### Search over share of Se replaced by S for a target static permittivity in MgSe (NiAs type)

Calculations with PBEsol in the unnamed code are used to find the share of Se replaced by S at which the static permittivity of MgSe (NiAs type) equals 14.1 to within 0.1. Calculations are restricted to the settings 0, 16.7, 66.7, 83.3 and 100 %.

At 66.7 %, the first calculation yields 14.6. Above target. A run at 83.3 % is added to determine the direction and returns 14.1. This agrees with the target within tolerance, which ends the search.